The task is to find the biaxial strain in the (0001) plane at which HfWN2 (P-6m2) has a density of states near the Fermi level of 0.34 states/eV per atom, within 0.01 states/eV per atom, using optB88-vdW calculations in CP2K. The calculations can only be run at a fixed set of settings: 0, +1.5, +3 and +4.5 %.

Starting at 0 %, the calculation gives 0.26 states/eV per atom. With the first run at a limit of the range and its value too low, the remaining candidates all lie on one side. Trying +3 % next gives 0.39 states/eV per atom.

A straight line through the last two runs reaches the target at about +1.8 %. The nearest available setting is +1.5 %, which gives 0.34 states/eV per atom. That is within the tolerance, so the search ends after three runs.